I ask which of 10 crystals that contain niobium has a formation energy of −2.3942 eV/atom, within 0.1000 eV/atom, and calculate the formation energy for one candidate at a time with r2SCAN in the unnamed plane-wave code. Earlier calculations give the following values of mean nearest-neighbour distance for the candidates.

| candidate | mean nearest-neighbour distance (Å) |
|---|---|
| NbCrC2 (P-6m2) | 2.112 |
| Nb2As3P (Cm) | 2.585 |
| Nb2VCN2 (P-6m2) | 2.163 |
| Nb2AsP (P-6m2) | 2.566 |
| BaSrZrNbO6 (Pmmm) | 2.210 |
| NbMo3 (P4/mmm) | 2.757 |
| Ti2NbPt (Heusler) | 2.742 |
| Ti6NbCu4Mo (Pmmm) | 2.667 |
| TiNbAl2 (P4/mmm) | 2.821 |
| Ta3Nb2 (I4/mmm) | 2.858 |

I choose candidates with the help of earlier results for crystals that contain niobium: in these, the mean nearest-neighbour distance and the formation energy mostly rise together, so a larger mean nearest-neighbour distance points to a higher formation energy.

For TiNbAl2, the first candidate, the result is −0.4091 eV/atom.

The value exceeds the target. Next comes BaSrZrNbO6, with a smaller mean nearest-neighbour distance of 2.210 Å, and it gives −3.3128 eV/atom.

Too low. I therefore pick Nb2AsP, whose mean nearest-neighbour distance is larger at 2.566 Å, and obtain −0.9464 eV/atom.

After three runs, I have not found a suitable crystal. The results and the search rule place the mean nearest-neighbour distance of the wanted crystal between 2.210 Å and 2.566 Å, and no candidate left untried lies in that interval. The nearest value I obtained was −3.3128 eV/atom, for BaSrZrNbO6.